## Screening crystals that contain niobium by bulk modulus

The task is to pick from 12 crystals that contain niobium the one whose bulk modulus is 136.9 GPa, to within 6.0 GPa. Each candidate in turn is calculated with PET-OMAD-S, using UPET.

Each candidate's formation energy, taken from earlier calculations:

<table>
<tr><th>candidate</th><th>structure</th><th>formation energy (eV/atom)</th></tr>
<tr><td>NbAl12</td><td>Im-3</td><td>−0.087</td></tr>
<tr><td>Hf3NbN4</td><td>R-3m</td><td>−1.748</td></tr>
<tr><td>Ti2TaNbN4</td><td>R3m</td><td>−1.565</td></tr>
<tr><td>ScNbVMo</td><td>Pm</td><td>0.133</td></tr>
<tr><td>Hf2TaNbSi4</td><td>Pmmm</td><td>−0.429</td></tr>
<tr><td>ZrTa3Nb4N8</td><td>P3m1</td><td>−1.392</td></tr>
<tr><td>NbMoSi4</td><td>C2/m</td><td>−0.578</td></tr>
<tr><td>Ti2TaNbSi8</td><td>Amm2</td><td>−0.578</td></tr>
<tr><td>TaNb2P3</td><td>P-3m1</td><td>−0.625</td></tr>
<tr><td>TaNbMo4P6</td><td>Cm</td><td>−0.850</td></tr>
<tr><td>Ta3Nb3Ge2</td><td>R32</td><td>−0.280</td></tr>
<tr><td>Ta2NbC3</td><td>P-3m1</td><td>−0.672</td></tr>
</table>

Earlier results on crystals that contain niobium show formation energy and bulk modulus moving in opposite directions in most cases. So a higher formation energy points to a lower bulk modulus.

1. The first calculation, for Ti2TaNbN4, gives a bulk modulus of 283.8 GPa.
2. Since the value is too high, the next candidate has a higher formation energy. That is Ta3Nb3Ge2, with −0.280 eV/atom. Its result is 170.3 GPa.
3. Assuming a straight line through the last two results, the target lies at a formation energy of about 0.098 eV/atom. We pick ScNbVMo, whose formation energy of 0.133 eV/atom is closest, and get 134.7 GPa.

That matches the target of 136.9 GPa. The search ends here.